Which of 11 films with (010) faces has a surface energy of 1.5 J/m², to within 0.1 J/m²? Candidates are calculated one after another with SevenNet-0+D3(BJ) in SevenNet.

The mean nearest-neighbour distance of each candidate is known from earlier calculations and is listed below.

| candidate | crystal structure | film | mean nearest-neighbour distance (Å) |
|---|---|---|---|
| Al2InAs2P(010) | Cm | 6.1 Å | 2.404 |
| BaSeS(010) | Cc | 9.9 Å | 2.551 |
| HfO2(010) | P2_1/c | 10.4 Å | 2.031 |
| AlGaInP3(010) | Cm | 3.9 Å | 2.349 |
| Ta2O5(010) | Cmmm | 19.7 Å | 1.940 |
| SiGeO4(010) | P2_1/c | 8.7 Å | 1.775 |
| Au2O3(010) | Fdd2 | 12.8 Å | 1.998 |
| TaAlO4(010) | Pbcn | 11.3 Å | 1.844 |
| Sc4InN5(010) | Immm | 4.6 Å | 2.142 |
| CaF2(010) | Pnma | 3.6 Å | 2.243 |
| ScAl5N6(010) | C2/m | 8.8 Å | 1.944 |

Among films with (010) faces, earlier results indicate that a larger mean nearest-neighbour distance mostly goes with a lower surface energy. The choice of candidates follows this trend. Calculated first, AlGaInP3(010) gives a surface energy of 0.8 J/m². With the value too low, Sc4InN5(010) is chosen next for its smaller mean nearest-neighbour distance of 2.142 Å. The calculation returns 1.4 J/m². This crystal therefore meets the target of 1.5 J/m² within the tolerance and is the one sought.